Searching for a wanted c-axis phonon-limited resistivity at 300 K across crystals that contain tungsten

Our goal is a crystal with a c-axis phonon-limited resistivity at 300 K of 27 μΩ cm, within 2 μΩ cm, chosen from 16 crystals that contain tungsten. The calculations use PBEsol in the unnamed plane-wave code, and we run them for one candidate at a time.

For each candidate, the Drude plasma energy is already known from earlier calculations. The table that follows lists them.

\begin{tabular}{lrr}
\hline
candidate & structure & Drude plasma energy (eV) \\
\hline
V3W & P4/mmm & 7.62 \\
WMoB & P3m1 & 5.48 \\
VW2N3 & P-6m2 & 5.94 \\
WMoC & R3m & 6.25 \\
Ta3W & P4/mmm & 8.14 \\
TiNbAlW & P4mm & 2.89 \\
VWSi4 & P4/mmm & 3.55 \\
WMoGe & R3m & 3.83 \\
Nb2W2CN & P4mm & 5.04 \\
WB2 & R-3m & 6.74 \\
VW2 & I4/mmm & 7.00 \\
WMoSiC & P3m1 & 3.98 \\
WMoC & I4\_1md & 4.84 \\
TaWMoAs3 & R3 & 4.48 \\
W2Mo3 & I4/mmm & 8.04 \\
WMo2 & P4/mmm & 7.95 \\
\hline
\end{tabular}

Let us use what is already known about crystals that contain tungsten. For these crystals, earlier results show that a higher Drude plasma energy mostly comes with a lower c-axis phonon-limited resistivity at 300 K, and this helps us decide which candidate to try.

To begin, we calculate TaWMoAs3 and obtain a c-axis phonon-limited resistivity at 300 K of 13 μΩ cm. Since the value is too low, a crystal with a lower Drude plasma energy is chosen next. This is VWSi4, with 3.55 eV, and it gives 27 μΩ cm. This falls within the tolerance, so the search is complete after two runs, and this crystal is our answer.